This section determines the biaxial strain in the (0001) plane at which the Fermi velocity of NbSe2 (CdI2 type) reaches 5.49 ×10⁵ m/s, within 0.02 ×10⁵ m/s, using PBE+D3(BJ) calculations in VASP. Calculations are available only at the settings -1.5, -1, -0.5 and 0 %.

Starting at 0 %, the calculation returns 5.17 ×10⁵ m/s.

The value from the first run, made at the end of the available range, is too low. The search accordingly moves to the settings that remain on one side, beginning with −0.5 %, which gives 5.31 ×10⁵ m/s.

A straight line through the last two runs reaches the target at about −1.14 %. The nearest available setting is −1 %, which gives 5.43 ×10⁵ m/s.

Because the previous step fell short, the setting is advanced to −1.5 %. The result is 5.53 ×10⁵ m/s.

No available setting meets the target within the tolerance. The target of 5.49 ×10⁵ m/s lies between the results for the neighbouring settings −1.5 % and −1 %, but neither result is close enough. The nearest is −1.5 %, with 5.53 ×10⁵ m/s, and a linear interpolation between the two reaches the target at about −1.30 %.

The runs are summarized below in the sequence in which they were made.

| strain (%) | mean Fermi velocity (×10⁵ m/s) |
|---|---|
| 0 | 5.17 |
| −0.5 | 5.31 |
| −1 | 5.43 |
| −1.5 | 5.53 |